Among 11 crystals of four elements, one with an effective electron mass of 0.15 mₑ to within 0.02 mₑ was sought. Candidates were calculated one at a time with r2SCAN+D4 in the unnamed code. The band gap of each candidate, known from earlier calculations, is listed in the following table.

```
candidate,structure,band gap (eV)
AlGa2AsP2,P3m1,1.60
Bi2SCl2O,P-4m2,1.60
RbLiIBr,R3m,4.19
Cs6TeSF2,Fm-3m,2.64
Al2Ga2SiO8,C2/m,4.51
Al4SbAs2P,R3m,0.72
Al5Ga3As4P4,Cm,0.70
H4CSN2,P2_1/c,4.69
Al2GaSbAs2,P3m1,0.44
AlGa2InO6,Cm,3.00
Na2TlAgO2,I4mm,0.81
```

The choice of candidates was guided by earlier results for crystals of four elements, in which those with a larger band gap mostly show a larger effective electron mass. Calculation starts with Na2TlAgO2, which gives 0.72 mₑ. As the value is above the target, Al2GaSbAs2 is chosen next for its smaller band gap of 0.44 eV, and it gives 0.08 mₑ. A linear estimate from the last two results places the target near a band gap of 0.48 eV, so Al5Ga3As4P4, at 0.70 eV the closest among those left, is calculated next. It yields 0.24 mₑ. No crystal meeting the criterion was found. Taken together, the computed results and the search rule place the required band gap between 0.44 eV and 0.70 eV, and none of the candidates not yet computed lies in this window. The nearest value obtained was 0.08 mₑ, for Al2GaSbAs2.